At which biaxial strain in the (0001) plane does the minimum direct gap of Zr2Hf3Se10 (P-3m1) reach 1.99 eV, within 0.01 eV? To answer this I ran calculations with HSE06@PBE in GPAW. The calculations used crystal structures that had previously been relaxed with PBE+D3(BJ). The calculations can only be carried out at -0.5, 0, +0.5 and +1 %, so the answer is limited to these settings.

The first run, at 0 %, gave 2.02 eV. The result is too high, but a single run cannot indicate the direction. A second run at +0.5 % gave 1.99 eV. With this result the target is met within the tolerance, after two runs.